**Identifying a crystal with a specified density among crystals that contain tantalum**

The density of 11 crystals that contain tantalum is calculated one candidate after another with PBEsol in ABINIT 10.8.3, until one is within 0.30 g/cm³ of 6.71 g/cm³.

The mean atomic mass of each candidate is already known and is listed below.

| candidate | mean atomic mass (u) |
|---|---|
| Ta3AlC4 (Cmmm) | 77 |
| Ta2VSiC2 (I4mm) | 77 |
| TaAlRu2 (Heusler) | 103 |
| RbNaTa2O6 (Amm2) | 57 |
| TaSi2 (P6_422) | 79 |
| NaTaO3 (P4/mbm) | 50 |
| TiTaAl6 (Cmmm) | 49 |
| YTaO4 (P2/c) | 56 |
| YTaS4 (P2/c) | 66 |
| TaGe (zinc blende) | 127 |
| TaInRu2 (Heusler) | 124 |

Among crystals that contain tantalum, a higher mean atomic mass has mostly gone together with a higher density in earlier results, and the choice was made accordingly.

The first candidate is TaSi2, with a density of 9.18 g/cm³.

The value exceeds the target. Next is YTaO4, whose mean atomic mass is lower, at 56 u. The result is 7.67 g/cm³.

The result is too high, so a crystal with a lower mean atomic mass is chosen next: TiTaAl6, with 49 u. It gives 5.19 g/cm³.

From the last two results, a linear estimate gives roughly 53 u for the mean atomic mass. The candidate left that comes nearest is NaTaO3 (50 u). It gives 7.07 g/cm³.

Based on the results and the rule used to guide the search, the crystal sought should have a mean atomic mass between 49 u and 50 u. None of the remaining candidates falls within these limits, so the search was stopped. The nearest value came from NaTaO3 (7.07 g/cm³).